# Search among crystals of space group Fm-3m for a given band gap

This search covers 12 crystals of space group Fm-3m. The target band gap is 3.39 eV, within 0.20 eV. Candidates are calculated one after the other with GLLB-SC in GPAW. The crystal structures were relaxed beforehand with r2SCAN, a different method. Known mean atomic mass of the candidates:

| candidate | mean atomic mass (u) |
|---|---|
| Cs2PtI6 | 136 |
| Rb2TiCl6 | 48 |
| Cs2PbCl6 | 76 |
| K2HfF6 | 41 |
| CsTlBr3 | 115 |
| Rb2PtCl6 | 64 |
| Na2TaNbO6 | 42 |
| Na3Bi | 69 |
| TiSnPb2O6 | 68 |
| Sr2HfTiO6 | 50 |
| Sr2VInO6 | 44 |
| Sr2MgWO6 | 48 |

Guide for the search: in earlier results for crystals of space group Fm-3m, the band gap is mostly smaller where the mean atomic mass is higher. First candidate: Na3Bi. Its band gap comes out at 0.67 eV. The result is too low. Next is a crystal with a lower mean atomic mass: K2HfF6, with 41 u. It gives 12.42 eV. A straight line through the last two results puts the target at a mean atomic mass of about 63 u. Of the candidates left, Rb2PtCl6 comes nearest with 64 u, and it gives 3.29 eV. The result is within the tolerance. This crystal is the answer. The search took three runs.